Which of 9 crystals of 5 elements has a volume per atom of 16.073 Å³, within 0.600 Å³? To find out, we run r2SCAN+D3(BJ) calculations in the unnamed code, one candidate per run.

The table gives the mean atomic mass for all the candidates, known beforehand.

```
candidate            mean atomic mass (u)
Hg3AsSe3SI (P6_3mc)                119.17
ScAlGa2In4N8 (C2)                   48.92
Zr2HfTe2Se2S2 (C2)                  93.13
Al3GaGeSb2Te (Cm)                   74.30
PH2C8SF3 (P-1)                      14.54
H3Se2C4NO (P-1)                     21.73
BaCaAlRuO6 (F-43m)                  40.15
PdH12C12N2Cl4 (P-1)                 13.95
CaMgAlAgS4 (I-4)                    40.93
```

Going by earlier results for crystals of 5 elements, those whose mean atomic mass is higher mostly have a volume per atom that is larger. That steers the next pick.

Starting with BaCaAlRuO6, we get a volume per atom of 11.524 Å³. Below the target. Next is Al3GaGeSb2Te, whose mean atomic mass is higher at 74.30 u, giving 27.639 Å³. Drawing a straight line through these two points, the target falls near a mean atomic mass of 49.79 u. Closest among the remaining crystals is ScAlGa2In4N8 (48.92 u), which gives 13.458 Å³. Between 48.92 u and 74.30 u: that's the mean atomic mass the wanted crystal should have, judging by the results and the rule we followed. Unfortunately, none of the untried candidates has a mean atomic mass in that interval, so there's nothing left to pick. Of the three runs we made, the one that got nearest was for ScAlGa2In4N8, at 13.458 Å³.